# Worked example: searching crystals of space group I2_12_12_1 that contain phosphorus for a target density

Here is a search problem. Which of these 9 crystals of space group I2_12_12_1 that contain phosphorus has a density of 5.29 g/cm³ to within 0.03 g/cm³? We answer it with UPET at the PET-MAD-S 1.6 level, one candidate after another. To guide the choice, we use the mean atomic mass, which is known for all candidates:

| candidate | mean atomic mass (u) |
|---|---|
| Zn3Sn2PbAs2P4 | 76.21 |
| ZnSnAsP | 72.50 |
| CdGeAsP | 72.73 |
| CdSnAsP | 84.25 |
| InAgPBr | 83.39 |
| GaInSbP | 84.32 |
| Zn3Sn2PbAs5P | 87.20 |
| ZnGeAsP | 60.98 |
| CdPbAsP | 106.38 |

This trend holds for crystals of space group I2_12_12_1 that contain phosphorus in earlier results: a higher mean atomic mass mostly comes with a higher density. It helps us decide which candidate to try.

We start with Zn3Sn2PbAs5P, which gives 5.72 g/cm³. Too high a result points to a lower mean atomic mass, and Zn3Sn2PbAs2P4, at 76.21 u, is calculated next, yielding 5.28 g/cm³. That matches the target of 5.29 g/cm³, so the search ends with this crystal.